Among 10 crystals of space group P-3m1 that contain selenium, a crystal with a minimum direct gap of 1.222 eV, within 0.030 eV, is sought. Candidates are calculated one after the other with PBE in GPAW.

For each candidate, the volume per atom has been determined in earlier calculations. These values are collected in the table below.

| candidate | volume per atom (Å³) |
|---|---|
| AlInCu2Se4 | 24.965 |
| Mg3TeSe2 | 22.736 |
| Pb3Te2Se | 33.335 |
| Mg2CdSe3 | 21.781 |
| Mg2PbSe3 | 23.801 |
| CdPb2Se3 | 27.638 |
| Pb3SeS2 | 27.933 |
| HgSnPb4Se6 | 28.557 |
| BaAg2Se2 | 27.270 |
| MgPb2Se3 | 26.878 |

Earlier results for crystals of space group P-3m1 that contain selenium show that those with a larger volume per atom mostly have a smaller minimum direct gap. This trend is used to guide the choice of candidates.

A first calculation was made for Pb3SeS2, giving 0.423 eV. The value is too low. The search moves to a smaller volume per atom. For Mg3TeSe2, with 22.736 Å³, the result is 1.224 eV. Since this crystal meets the target, it is taken as the result of the search, which required two runs.